Which biaxial strain in the (001) plane gives Cd6SeS5 (Cm) a volume per atom of 27.302 Å³, within 0.030 Å³? Calculations with MACE-MPA-0 in MACE will tell us. Our options for the calculation are 0, +1, +2 and +3 %. Any answer has to be one of these.

The first run, at 0 %, gives 26.932 Å³.

We are too low at this point. The physics helps here: stretching a crystal usually gives it more volume. So we move to +2 %, and that gives 27.309 Å³.

Close enough to 27.302 Å³, and the search ends after two runs.

An interpolation between the runs gives about +1.96 % as the setting for exactly 27.302 Å³.